This workflow searches for the thickness of a film with (110) faces that brings the minimum direct gap of GaCuS2 (I-42d) to 1.35 eV (tolerance 0.04 eV). Each run is a PBE calculation in GPAW. Only the settings 3.8, 5.7, 7.6 and 9.5 Å are available for runs in this workflow.

Starting at 9.5 Å gives a value of 1.22 eV.

With the first run at the limit of the range giving too low a value, the remaining settings all lie on one side of it. Of these, 5.7 Å is taken next. The result is 1.35 eV. This meets the target of 1.35 eV within the tolerance, which concludes the search.